## Tuning the entropy at 298 K of ZnO (wurtzite) by share of Zn replaced by Mg

The question was at which share of Zn replaced by Mg the entropy at 298 K of ZnO (wurtzite) reaches 21.79 J/(K·mol of atoms), within 0.40 J/(K·mol of atoms). We answered it with PBEsol calculations in VASP. Only the settings 0, 25, 50, 75 and 100 % were available for the runs.

The first run, at 50 %, gave 18.90 J/(K·mol of atoms).

Too low. With only one point the direction was unclear, so we ran a second calculation at 75 %, which gave 16.99 J/(K·mol of atoms).

This moved away from the target. We went to the other side, to 25 %, and got 20.81 J/(K·mol of atoms).

The change was in the right direction and not large enough, so the next run went further, to 0 %, giving 22.67 J/(K·mol of atoms).

Results for 0 % and 25 %, two neighbouring settings, enclosed the target of 21.79 J/(K·mol of atoms). Both lay outside the tolerance, so the search stopped without a match. Of the two, 0 % was closer with 22.67 J/(K·mol of atoms), and a linear estimate put the target at about 12 %.